Question: at which biaxial strain in the (11-20) plane does the volume per atom of Ti3NbCo8 (R3m) come to 11.549 Å³, within 0.040 Å³? I answer it with PBEsol calculations in VASP. Only -3, -1.5, 0, +1.5 and +3 % can be computed, so I stay with those.

Starting point 0 %. Result: 11.804 Å³. So far the result is too high. I know that stretching a crystal usually gives it more volume. That points to −1.5 %, and there I got 11.577 Å³. This result is within the tolerance, so no further runs are needed.